## Finding a crystal with a chosen shear modulus among crystals that contain magnesium

The aim is to find which of 13 crystals that contain magnesium has a shear modulus of 28.4 GPa, within 4.0 GPa. The shear modulus is calculated for one candidate at a time with MACE-MPA-0+D3(BJ) in MACE. Earlier calculations give the following values of volume per atom for the candidates.

\begin{tabular}{lrr}
\hline
candidate & structure & volume per atom (Å³) \\
\hline
MgScGaO4 & R3m & 11.4 \\
MgHg4Te5 & Imm2 & 34.9 \\
Mg4SiGeO8 & F-43m & 9.9 \\
MgZn5Hg2Te4S4 & P1 & 25.5 \\
Mg2Zn3Cd3O8 & Pm & 13.6 \\
MgGeO3 & R-3c & 11.0 \\
MgZn2CdS4 & Pm & 21.5 \\
MgZnAl4O8 & F-43m & 9.5 \\
MgZn3Si2Ge2O12 & P1 & 11.4 \\
Mg5CdTe5Se & Cm & 32.2 \\
MgBeCd2Te4 & Cm & 31.0 \\
Mg4ZrSnO8 & P2/m & 11.5 \\
MgZnH4O4 & P2/m & 8.1 \\
\hline
\end{tabular}

The choice was guided by earlier results for crystals that contain magnesium, among which those with a larger volume per atom mostly have a lower shear modulus.

For the first candidate, Mg4SiGeO8, the result is 105.7 GPa. This is too high, so a crystal with a larger volume per atom is next: MgBeCd2Te4, whose volume per atom is 31.0 Å³. It gives 13.5 GPa. A straight line through the last two results puts the target at a volume per atom of about 27.6 Å³. Of the remaining candidates, MgZn5Hg2Te4S4 comes nearest (25.5 Å³), and it gives 14.1 GPa. Since the value is too low, the next candidate is Mg2Zn3Cd3O8, with a smaller volume per atom of 13.6 Å³. Its result is 28.8 GPa. This is within the tolerance, and the search ended after four runs with this crystal.